This section searches 8 crystals of space group P2_1 for an effective electron mass of 0.561 mₑ within 0.010 mₑ, calculating one candidate at a time with PBE in GPAW. The structures used here are those obtained earlier by relaxation with PBEsol. The following table lists the candidates together with their band gap, taken from earlier calculations.

| candidate | band gap (eV) |
|---|---|
| Na5InSe2S2 | 1.796 |
| AlNO4 | 5.594 |
| WTeO6 | 0.492 |
| YNbO4 | 2.630 |
| SiCO4 | 6.402 |
| Mg2SiGeN4 | 3.510 |
| Cd2SiGeN4 | 1.413 |
| SiAsPO7 | 3.243 |

Within crystals of space group P2_1, those with a larger band gap have in earlier results mostly shown a larger effective electron mass. The next candidate is chosen with this in mind.

1. The first candidate is SiAsPO7, whose effective electron mass comes out as 0.578 mₑ.
2. This is too high, so a crystal with a smaller band gap is taken next: YNbO4, with a band gap of 2.630 eV. It gives 1.499 mₑ.
3. Against the expected tendency, YNbO4 lies further from the target than the previous candidate. The band gap is thus not the only factor, and the search goes on. Since the value is too high, the search moves to a smaller band gap and takes WTeO6 (0.492 eV), which yields 0.556 mₑ.

With this result the search among the crystals is complete, after three runs.